To find the biaxial strain in the (0001) plane at which the mean nearest-neighbour distance of PrTiO3 (R-3c) comes to 2.082 Å, give or take 0.002 Å, I did a series of PBE runs in VASP 6.6.1. I have -2, -1, 0, +1 and +2 % to choose from when setting up runs, and nothing in between.

I started at 0 %, which gives 2.090 Å. The result so far is too high. Since stretching a crystal usually moves its atoms apart, I moved to -1 %, which gives 2.081 Å. This meets the target of 2.082 Å within the tolerance, and I stopped after two runs. For exactly 2.082 Å, interpolation between the runs gives about -0.89 %.